**Which strain along [001] under uniaxial stress gives ZrHfSi2O8 (I-4) the wanted uniaxial stress**

The target was a uniaxial stress of −3.113 GPa for ZrHfSi2O8 (I-4), within 0.600 GPa, reached by varying the strain along [001] under uniaxial stress. The calculations used PBEsol in GPAW. Runs were possible only at -2, -1, +1 and +2 %.

The search started at +2 %, which gave 5.133 GPa. The last value came out too high. As more stretching needs more tensile stress, the appropriate side was clear, and +1 % produced 2.666 GPa.

A linear estimate from the last two runs put the target near −1.3 %. The run at −1 %, the closest setting available, gave −2.932 GPa. This was close enough to −3.113 GPa to end the search. In total it took three runs.

For reference, each run is listed below in order of execution.

| strain (%) | uniaxial stress (GPa) |
|---|---|
| 2 | 5.133 |
| 1 | 2.666 |
| −1 | −2.932 |